The task is to find, among 13 crystals of space group I-4m2, a crystal with a minimum direct gap of 2.495 eV, to within 0.200 eV, calculating one candidate at a time with PBEsol in VASP.

From earlier calculations we already know the volume per atom of each candidate, which is listed here:

```
candidate,volume per atom (Å³)
LiZnAgS2,16.827
Be4CdSe5,18.863
Mg2Zn2CdTe5,31.310
Al2GaBiAs2,25.594
ZnPb4Se5,34.618
Mg4PNCl2,16.967
AlGa4SbAs4,23.876
SnSiO4,11.212
TaInSi2O8,10.630
Cd2PbS3,27.816
YNbO4,14.530
ZrHf2SiO8,11.919
ZrHfGe2O8,11.618
```

For crystals of space group I-4m2, earlier results show that the volume per atom and the minimum direct gap mostly move in opposite directions, with a larger volume per atom going along with a smaller minimum direct gap, and that guides the search. We start with ZrHf2SiO8, and its minimum direct gap comes out as 4.144 eV. The value lies above the target. A crystal with a larger volume per atom should help, so Be4CdSe5 (18.863 Å³) is next, giving 2.224 eV. Drawing a straight line through the last two points, the target should sit near a volume per atom of 17.883 Å³. The closest remaining candidate is Mg4PNCl2, at 16.967 Å³, which gives 1.751 eV. The rule of thumb let us down with Mg4PNCl2, whose result moved away from the target. The volume per atom is only part of the picture, and we continue. We're below the target, so we pick YNbO4, whose volume per atom of 14.530 Å³ is smaller. That gives 2.389 eV. That matches the target of 2.495 eV, so this is the crystal the search was after.